**Which biaxial strain in the (100) plane gives NaLi3H4 (Pmmm) the wanted strain normal to the plane**

At which biaxial strain in the (100) plane does NaLi3H4 (Pmmm) reach a strain normal to the plane of -0.26 %, to within 0.03 %? This is settled by PBE calculations run in Quantum ESPRESSO. Available settings for the runs: -1.5, -0.75, +0.75 and +1.5 %, and no others.

Starting point +0.75 % yields -0.14 %.

Because a crystal that is stretched in a plane usually gets thinner across it, a value that is too high means stepping toward +1.5 %. Result: -0.26 %. Close enough to -0.26 %. Done after two runs.